This search goes through 10 crystals that contain lithium until one reaches a density of 4.5 g/cm³ within 0.1 g/cm³. Calculations use SCAN in GPAW, one candidate at a time.

For all candidates, the mean atomic mass is known in advance:

```
candidate            mean atomic mass (u)
LiAlO2 (P3m1)                        16.5
Li4Zn4AsP3 (P-43m)                   38.1
BaLiAs (P-6m2)                       73.1
NaLi3 (Fm-3m)                        11.0
Li2S (antifluorite)                  15.3
Li2AlPd (F-43m)                      36.8
Li3NbS4 (P-43m)                      30.2
LiNiO2 (R-3m)                        24.4
LiCl (NiAs type)                     21.2
Li2Zn2AsP (P-4m2)                    41.8
```

In earlier results for crystals that contain lithium, the density is mostly higher where the mean atomic mass is higher. The search relies on this within these crystals.

1. The search begins with Li2S, whose density is 1.6 g/cm³.
2. Too low. The next candidate, Li2Zn2AsP, has a higher mean atomic mass of 41.8 u and gives 4.3 g/cm³.
3. Below the target, so the search turns to a higher mean atomic mass. BaLiAs, at 73.1 u, yields 4.4 g/cm³.

This crystal matches the target of 4.5 g/cm³, and the search ends after three runs.